The aim was to find the share of Nb replaced by V for which TaNbN (Cm) has a lattice parameter c of 4.77 Å, to a tolerance of 0.01 Å. Calculations were carried out with MACE-MPA-0 in MACE. Runs are available at 0, 33.3, 66.7 and 100 % and at no other settings.

We began at 0 %, which yielded 4.95 Å. An extreme setting was used for the first run, and its value exceeded the target. The remaining candidates therefore all lay to one side of it. Moving to 66.7 % gave 4.82 Å.

The last two results, joined by a straight line, point to about 92 %. A calculation at the nearest available setting, 100 %, gave 4.77 Å. The result is within the tolerance, and no further runs were needed. In total the search took three runs.